Question: at which biaxial strain in the (100) plane does the density of Sr2Cu3O5 (Immm) reach 6.23 g/cm³, within 0.01 g/cm³? Calculations with PBEsol in VASP answer it. Runs are available only at -3, -2, -1 and 0 %.

Starting at 0 % gives 6.05 g/cm³. So far the value is too low. The search moves to -1 % because stretching a crystal usually lowers its density. Result: 6.11 g/cm³. A straight line through the two latest runs meets the target at about -3.0 %. At -3 %, the nearest setting, the run gives 6.23 g/cm³. This is within the tolerance. The search ends.